This search looks for the share of Sb replaced by Bi at which In4SbAsP2 (P1) has a density of 5.792 g/cm³, within 0.030 g/cm³. Each run uses PBEsol in VASP. Runs are available only at 0, 33.3, 66.7 and 100 %.

At 33.3 %, the first run gives 5.440 g/cm³. This is below the target. A second run at 0 % is needed to see the trend. It gives 5.266 g/cm³. The direction was wrong. At 66.7 %, on the other side, the result is 5.612 g/cm³. The value moved toward the target but fell short. So the next run goes further, to 100 %. It gives 5.780 g/cm³. This is within the tolerance of the target, so the search stops.

The following table gives every run from the text above. The rows follow the order of the runs.

| share replaced (%) | density (g/cm³) |
|---|---|
| 33.3 | 5.440 |
| 0 | 5.266 |
| 66.7 | 5.612 |
| 100 | 5.780 |